The task is to identify, among 13 crystals of space group R3m, a crystal whose transverse speed of sound equals 5.0 km/s within 0.1 km/s. Calculations are performed with PET-MAD-S 1.6 in UPET for one candidate at a time.

To guide the search, we use the mean atomic mass, which is known for each candidate and is shown below.

```
candidate    mean atomic mass (u)
Zn5Te3Se2                      87
GaCuTe2                        97
Al5As4P                        47
MgSiAsP                        40
ZnHg4Se5                      126
Al2PN                          25
VInC2                          47
Al2SbAs                        63
ZnSiAsP                        50
HfZnP2                         76
Ga3In2SbAs4                    86
ZrMoSiC                        57
Zn5Cd2Te7                     103
```

For crystals of space group R3m, earlier results indicate that a higher mean atomic mass mostly comes with a lower transverse speed of sound, so the next candidate is picked accordingly.

As the first candidate we take Al2SbAs. Its transverse speed of sound comes out at 2.8 km/s. Since the result lies below the target, we turn to a crystal with a lower mean atomic mass, namely Al2PN at 25 u. It gives 5.0 km/s. The crystal therefore matches the target within the tolerance and is the one the search was looking for.